We look for the share of Al replaced by Ga at which AlAgSe2 (P-4m2) has a density of 5.2 g/cm³. A deviation of up to 0.1 g/cm³ is accepted. Each run is a SevenNet-0 calculation with SevenNet. Runs are only possible at 0, 33.3, 66.7 and 100 %.

At 33.3 %, the first calculation gives 5.0 g/cm³. We are below the target. With one point the direction is unclear, so the next run is at 66.7 %. It yields 5.2 g/cm³. This matches 5.2 g/cm³ within the tolerance. No further runs are needed.